We search 15 crystals of four elements for a maximum zone-centre phonon frequency without LO shift of 691.2 cm⁻¹. The tolerance is 20.0 cm⁻¹. Candidates are calculated one at a time with PET-OMat-S in UPET. The following table lists the volume per atom of the candidates. All values come from earlier calculations.

| candidate | structure | volume per atom (Å³) |
|---|---|---|
| MgScTlAg | F-43m | 21.0 |
| CuAgSnBi | P3m1 | 23.2 |
| In2CuAgS4 | I-4 | 23.4 |
| Ti3Fe6Sn2C | P-3m1 | 12.7 |
| TiTaIrMo | F-43m | 15.9 |
| TaNbMoP3 | Amm2 | 15.5 |
| AlGa6As4P3 | R3m | 22.5 |
| Al4CoPtRu2 | P4/mmm | 13.4 |
| MgZn2HgS4 | P3m1 | 22.5 |
| HfTa2NbC4 | C2/m | 11.6 |
| Be3CdSe2S2 | R3m | 18.4 |
| PdPt3SiGe3 | Pm | 16.4 |
| ZrNiPt2Si4 | Pm | 15.6 |
| In3Ni2Au3Pd4 | P3m1 | 16.6 |
| Ti2Ni2Si3Ge | Pm | 14.1 |

Among crystals of four elements, a larger volume per atom mostly goes with a lower maximum zone-centre phonon frequency without LO shift. Earlier results show this. It guides which candidate to try next.

Starting with Ti2Ni2Si3Ge, we obtain 378.3 cm⁻¹. We are below the target. We pick a crystal with a smaller volume per atom. That is Ti3Fe6Sn2C, with 12.7 Å³, and it gives 409.6 cm⁻¹. Too low. The next choice is HfTa2NbC4, whose volume per atom is smaller, at 11.6 Å³. Its result is 680.2 cm⁻¹. This is the crystal we were looking for. Its result matches the target, 691.2 cm⁻¹.